A search among crystals of space group Pmm2 for a prescribed formation energy

Among 13 crystals of space group Pmm2, we seek one with a formation energy of −0.77 eV/atom to within 0.10 eV/atom, calculating the formation energy with PBEsol in the unnamed plane-wave code for one candidate at a time.

Earlier calculations provide the mean nearest-neighbour distance for every candidate, as summarised in the following table.

| candidate | mean nearest-neighbour distance (Å) |
|---|---|
| LaNbPb2S5O | 2.4484 |
| Al2CdAg5 | 2.8042 |
| CaHfAsBr | 2.6980 |
| ScTaPb2O6 | 2.0451 |
| SnPbTeS | 2.9257 |
| Ni3Ir5Ge4 | 2.4512 |
| Zn4SeS3 | 2.3331 |
| Ti2Al3Co | 2.6257 |
| AlInAsP | 2.4501 |
| Sr2LaTaO6 | 2.0907 |
| HfTi2WO8 | 1.8843 |
| Zr3Ag3Au2 | 2.8758 |
| In4SbAsP2 | 2.6069 |

Previous results for crystals of space group Pmm2 reveal a positive correlation: those with a larger mean nearest-neighbour distance mostly exhibit a higher formation energy. This informs the order of evaluation.

1. HfTi2WO8 is calculated first and gives −2.77 eV/atom.
2. As this falls short of the target, a crystal with a larger mean nearest-neighbour distance is chosen next: Ni3Ir5Ge4, with 2.4512 Å, which gives −0.11 eV/atom.
3. A linear estimate from the last two results suggests that the target corresponds to a mean nearest-neighbour distance near 2.3105 Å. The nearest remaining candidate is Zn4SeS3, with 2.3331 Å, which yields −0.78 eV/atom.

The target is reproduced within the tolerance, and this crystal is accordingly selected.